The aim is to identify, among 10 crystals of space group I4/mmm, a crystal with a longitudinal speed of sound within 0.100 km/s of 6.120 km/s. The longitudinal speed of sound is obtained with SevenNet-0 in SevenNet for a single candidate at a time. The table below gives, for each candidate, the volume per atom obtained in earlier calculations.

```
candidate   volume per atom (Å³)
Sr2TiN2Cl2                 18.47
Zr4HfC2N3                  12.51
Sc4AlN5                    10.92
Mg6HgO7                    10.72
Zr2N2O                     18.28
CaLa2Cu2O6                 13.07
V3Cu2                      12.98
Mg6ZnO7                     9.72
Mg6CdO7                    10.42
Li3AsO4                     8.83
```

Within crystals of space group I4/mmm, earlier calculations show that a lower longitudinal speed of sound mostly accompanies a larger volume per atom. Candidates are chosen with this in mind.

Starting with Mg6CdO7, one obtains a longitudinal speed of sound of 7.707 km/s. This is too high, so a crystal with a larger volume per atom is taken next: CaLa2Cu2O6, whose volume per atom is 13.07 Å³. It gives 5.418 km/s. On a linear estimate from the two most recent results, the target corresponds to a volume per atom near 12.26 Å³. The closest remaining candidate is Zr4HfC2N3, at 12.51 Å³. Its result is 7.060 km/s. The value lies above the target. The search therefore turns to V3Cu2, whose volume per atom of 12.98 Å³ is larger, and obtains 6.334 km/s. The search ends without a match. From the results so far and the rule that guided the search, the wanted crystal should have a volume per atom between 12.98 Å³ and 13.07 Å³. None of the untried candidates falls in that range. The closest result was that of V3Cu2, at 6.334 km/s.